Among 9 crystals of four elements, we look for a formation energy of −0.734 eV/atom within 0.100 eV/atom, calculating one candidate after another with PBE in CP2K.

The mean atomic masses of the candidates, known in advance, are:

```
candidate   structure  mean atomic mass (u)
SnPbTeSe           P1                 133.1
Ba2Ti3PbO9     P4/mmm                  51.3
HfTaVC3         P-3m1                  74.4
Sr3CaPtO6        R-3c                  54.0
ScGaSi2O7          C2                  25.7
TaNbAsN            Pc                  90.7
Sr2ZrTiO6      P4/mmm                  41.0
MgRu6As2P2       Amm2                  76.6
Sr2ScNbO6        I4/m                  40.9
```

For crystals of four elements, earlier results link a higher mean atomic mass to a higher formation energy in most cases. Candidates are picked with this in mind. First, Ba2Ti3PbO9: the result is −2.822 eV/atom. Since the value is below the target, we turn to TaNbAsN, with a higher mean atomic mass of 90.7 u. It returns −0.595 eV/atom. Linear estimate from the last two results: a mean atomic mass of about 88.2 u. The nearest remaining candidate, MgRu6As2P2 at 76.6 u, gives −0.353 eV/atom. Contrary to the rule of thumb, the result for MgRu6As2P2 is further from the target. So the mean atomic mass does not fully determine the outcome. The search goes on. To bring the value down, the next candidate has a lower mean atomic mass. This is HfTaVC3 at 74.4 u, giving −0.738 eV/atom. The result is close enough to −0.734 eV/atom, and this crystal completes the search.